Determination of the biaxial strain in the (0001) plane at which Al5InN6 (P31m) attains a given density

At what biaxial strain in the (0001) plane does the density of Al5InN6 (P31m) come to 4.301 g/cm³? A result within 0.020 g/cm³ is accepted, and each run is made with PBEsol+D3(BJ) in VASP. The settings at which a calculation may be performed are restricted to -3, -1.5, 0, +1.5 and +3 %.

First, the calculation is carried out at -3 %. The result is 4.392 g/cm³.

The next setting is fixed by the observation that stretching a crystal usually lowers its density. As the present value is too high, the run is made at -1.5 %. It gives 4.296 g/cm³.

The result agrees with the target within the tolerance, so the search is stopped after two runs.